Using LDA in SIESTA, we look for the biaxial strain in the (001) plane at which the volume per atom of Mg3Zn3Se5S (Cm) equals 23.820 Å³ to within 0.030 Å³. The choice is limited to 0, +0.75, +1.5 and +2.25 %. Runs at other settings are not possible.

Our starting point is 0 %, which gives 23.398 Å³.

The result so far is too low, and stretching a crystal usually gives it more volume. On that basis the search continues with +1.5 %, which returns 23.823 Å³.

That is close enough to the target of 23.820 Å³, and the search stops after two runs.